### Looking for the right band gap among crystals of three elements

The search is for one of 9 crystals of three elements with a band gap of 2.808 eV, give or take 0.100 eV. Each candidate is calculated in turn with MS1 in VASP 6.6.1.

Earlier calculations already give the mean nearest-neighbour distance of each candidate, as listed below.

| candidate | structure | mean nearest-neighbour distance (Å) |
|---|---|---|
| MgTiN2 | I-42d | 1.973 |
| LaCuO2 | R-3m | 1.971 |
| Si2N2O | Cmc2_1 | 1.666 |
| BaZnO2 | Cmcm | 2.188 |
| GaAuTe2 | I-42d | 2.672 |
| Al3Ni2Ru | P4/mmm | 2.510 |
| MgZn3S4 | P3m1 | 2.358 |
| MgGa2Se4 | I-4 | 2.450 |
| BaCuSb | P6_3/mmc | 2.950 |

Previous results give us a rule of thumb for crystals of three elements. When their mean nearest-neighbour distance is larger, their band gap is mostly smaller, and this guides the choice.

The first candidate is BaZnO2, with a band gap of 2.568 eV. The result is below the target, so we turn to a crystal with a smaller mean nearest-neighbour distance, namely MgTiN2 (1.973 Å), which gives 2.603 eV. The value lies below the target. A crystal with a smaller mean nearest-neighbour distance should help, so LaCuO2 (1.971 Å) is next, giving 2.841 eV. So this is the crystal we set out to find, and it took three runs to get there.